Using GPAW and LDA, we sought the biaxial strain in the (001) plane at which the volume per atom of MgCu2SiS4 (I-42m) comes to 18.037 Å³, with a tolerance of 0.010 Å³. No setting other than 0, +0.75, +1.5 and +2.25 % can be run.

Starting at 0 %, we obtain 17.803 Å³.
The value so far is too low. Since stretching a crystal usually gives it more volume, the next setting is +1.5 %, which gives 17.965 Å³.
A straight line through the last two runs reaches the target near +2.17 %. The nearest available setting, +2.25 %, gives 18.039 Å³.
That is within tolerance, so no further run is needed. The search took three runs.

Every run, listed in the order it was made:

```
strain (%),volume per atom (Å³)
0,17.803
1.5,17.965
2.25,18.039
```